### A search among crystals of the CdI2 type for a chosen shear modulus

Among 8 crystals of the CdI2 type, we look for a shear modulus of 23.84 GPa, within 0.90 GPa. Calculations with rev-vdW-DF2 in VASP 6.6.1 test the candidates one after another.

From earlier calculations, we already have the mean nearest-neighbour distance for each candidate:

```
candidate  mean nearest-neighbour distance (Å)
TiSe2                                     2.55
ZrTe2                                     2.90
PdO2                                      2.03
ZrSe2                                     2.70
GeSe2                                     2.59
PtS2                                      2.40
MnBr2                                     2.68
HfSe2                                     2.67
```

For crystals of the CdI2 type, earlier results help. When the mean nearest-neighbour distance is larger, the shear modulus is mostly lower. The choice follows this trend. We start with PdO2. The result is 46.37 GPa. Too high. We move to a larger mean nearest-neighbour distance and pick TiSe2 (2.55 Å). The result is 27.38 GPa. Linear estimate: mean nearest-neighbour distance near 2.65 Å. Of the remaining crystals, HfSe2 is closest (2.67 Å). The calculation gives 25.09 GPa. Next comes a linear estimate: a mean nearest-neighbour distance of about 2.74 Å. That points to ZrSe2, whose mean nearest-neighbour distance is 2.70 Å. It gives 24.20 GPa. It meets the tolerance. This crystal is the answer, found after four runs.